Our question: at what pressure does the density of SiO2 (P6_322) reach 2.150 g/cm³, within 0.020 g/cm³? We answer it with MACE-MPA-0 calculations in MACE 0.3.16. We can only run the calculation at a fixed set of settings. These are 0, 2, 4, 6 and 8 GPa.

We start at 0 GPa. The result is 2.045 g/cm³.
Physics tells us that pressure raises the density. The value is too low, so we step to 2 GPa. The result is 2.152 g/cm³.
That meets the target of 2.150 g/cm³. The answer is 2 GPa, with 2.152 g/cm³. It took two runs.